Target: a band gap of 1.182 eV, within 0.050 eV, among 13 crystals of space group P3m1 that contain selenium. Each candidate is calculated separately with PBEsol+D3(BJ) in GPAW. All structures had been relaxed with r2SCAN before these calculations.

Candidates and their known mean atomic mass:

```json
[
  {"candidate": "MgCd5Se3S3", "mean atomic mass (u)": 77},
  {"candidate": "Cd6SeS5", "mean atomic mass (u)": 76},
  {"candidate": "MgBeSe2", "mean atomic mass (u)": 48},
  {"candidate": "HgCdSe2", "mean atomic mass (u)": 118},
  {"candidate": "Cd5PbSe3S3", "mean atomic mass (u)": 92},
  {"candidate": "Mg3Zn2CdSe6", "mean atomic mass (u)": 66},
  {"candidate": "ZnCd5Se3S3", "mean atomic mass (u)": 80},
  {"candidate": "CdHgSeS", "mean atomic mass (u)": 106},
  {"candidate": "Hg6Te2Se3S", "mean atomic mass (u)": 144},
  {"candidate": "ZnCdSe2", "mean atomic mass (u)": 84},
  {"candidate": "ZnHgTeSe", "mean atomic mass (u)": 118},
  {"candidate": "Zn6Te2Se3S", "mean atomic mass (u)": 76},
  {"candidate": "Cd6Te2Se3S", "mean atomic mass (u)": 100}
]
```

Earlier results for crystals of space group P3m1 that contain selenium show that those with a higher mean atomic mass mostly have a smaller band gap. This guides the choice of candidates. The first candidate is Cd6Te2Se3S. Its band gap comes out as 0.000 eV. Since the result falls short of the target, the search turns to MgBeSe2, whose mean atomic mass is lower, at 48 u. Its result is 2.483 eV. Since the result exceeds the target, the search turns to Cd5PbSe3S3, whose mean atomic mass is higher, at 92 u. Its result is 0.829 eV. A straight line through the previous two results gives a mean atomic mass of about 83 u for the target. Next is ZnCdSe2 (84 u), the nearest remaining, with 0.596 eV. For ZnCdSe2 the value departs from the target despite its mean atomic mass. Factors other than mean atomic mass play a role, and the search goes on. Since the result falls short of the target, the search turns to Mg3Zn2CdSe6, whose mean atomic mass is lower, at 66 u. Its result is 1.166 eV. The search is complete after five runs: Mg3Zn2CdSe6 gives 1.166 eV.